Which of 12 crystals that contain lutetium has a band gap of 7.0 eV, within 0.2 eV? We calculate the band gap for one candidate at a time with PBE0@PBE in GPAW. The calculations start from structures that had already been relaxed with PBEsol.

Each candidate comes with a known mean atomic mass, as listed below.

| candidate | structure | mean atomic mass (u) |
|---|---|---|
| Cs2LuAgI6 | Fm-3m | 131 |
| LuAgS2 | R-3m | 87 |
| Cs3LuBr3Cl3 | R3m | 92 |
| LaLuTaAsO8 | Cm | 58 |
| LuYO3 | P6_3/mmc | 62 |
| CsLuF4 | R-3m | 64 |
| Rb2LuAgI6 | Fm-3m | 122 |
| LuAl2BiO6 | Fm-3m | 53 |
| KLuS2 | R-3m | 70 |
| Lu2AsPO8 | I-4m2 | 49 |
| LuF3 | P-3m1 | 58 |
| LuTaO4 | Pmn2_1 | 70 |

For crystals that contain lutetium, earlier results suggest that the band gap is mostly smaller where the mean atomic mass is higher. We let this guide the search.

We start with LaLuTaAsO8, which gives 5.1 eV. Too low, so we move to a lower mean atomic mass and try Lu2AsPO8 (49 u). Its result is 7.1 eV. This crystal meets the target of 7.0 eV within the tolerance, which ends the search after two runs.